The aim is to find which of 12 films with (10-10) faces that contain oxygen has a work function of 3.403 eV, within 0.100 eV. The work function is calculated for one candidate at a time with r2SCAN in the unnamed plane-wave code. The table below lists the mean nearest-neighbour distance of every candidate, taken from earlier calculations.

```json
[
  {"candidate": "CrAg2O2(10-10)", "crystal structure": "P-3m1", "film": "5.0 Å", "mean nearest-neighbour distance (Å)": 2.0193},
  {"candidate": "AlAgO2(10-10)", "crystal structure": "R-3m", "film": "6.7 Å", "mean nearest-neighbour distance (Å)": 1.9001},
  {"candidate": "Mn2ZnO6(10-10)", "crystal structure": "P-31m", "film": "12.4 Å", "mean nearest-neighbour distance (Å)": 1.7704},
  {"candidate": "Ti2O(10-10)", "crystal structure": "CdI2 type", "film": "15.5 Å", "mean nearest-neighbour distance (Å)": 2.0986},
  {"candidate": "GaCuO2(10-10)", "crystal structure": "R-3m", "film": "4.3 Å", "mean nearest-neighbour distance (Å)": 1.8314},
  {"candidate": "ZrO(10-10)", "crystal structure": "P-62m", "film": "7.6 Å", "mean nearest-neighbour distance (Å)": 2.1838},
  {"candidate": "Ti3S2O(10-10)", "crystal structure": "–", "film": "8 Å, O at the surface", "mean nearest-neighbour distance (Å)": 2.2914},
  {"candidate": "NaCr2Ag3O4(10-10)", "crystal structure": "–", "film": "10 Å, Na at the surface", "mean nearest-neighbour distance (Å)": 2.0350},
  {"candidate": "Ta2NbO6(10-10)", "crystal structure": "P-3m1", "film": "12.6 Å", "mean nearest-neighbour distance (Å)": 1.9685},
  {"candidate": "Cr2CuAg3O4(10-10)", "crystal structure": "–", "film": "10 Å, Cu at the surface", "mean nearest-neighbour distance (Å)": 2.0127},
  {"candidate": "Ti6NO(10-10)", "crystal structure": "P-31c", "film": "8.9 Å", "mean nearest-neighbour distance (Å)": 2.0409},
  {"candidate": "Y2CO(10-10)", "crystal structure": "R-3m", "film": "6.0 Å", "mean nearest-neighbour distance (Å)": 2.2311}
]
```

The next candidate was chosen using a trend from earlier results for films with (10-10) faces that contain oxygen: a larger mean nearest-neighbour distance mostly goes with a smaller work function.

We start with ZrO(10-10), which gives a work function of 3.538 eV.

The result is above the target, so we choose a crystal with a larger mean nearest-neighbour distance, namely Y2CO(10-10) (2.2311 Å). It gives 3.460 eV.

This crystal meets the target within the tolerance, which ended the search after two runs.